# Tuning the minimum direct gap of HgTe (zinc blende) by varying the thickness of a film with (110) faces

The task is to find the thickness of a film with (110) faces at which HgTe (zinc blende) has a minimum direct gap of 1.3 eV, within 0.1 eV. The calculations are carried out with PBE in VASP. Before these calculations, all structures were relaxed using PBEsol. The set of available settings is limited to 4.6, 6.9, 9.2 and 11.5 Å.

At 6.9 Å, the first calculation gives 0.8 eV.

This lies below the target, and one point alone does not tell us which way to move. At 4.6 Å we obtain 1.3 eV. That is within the tolerance, so the search finishes after two runs.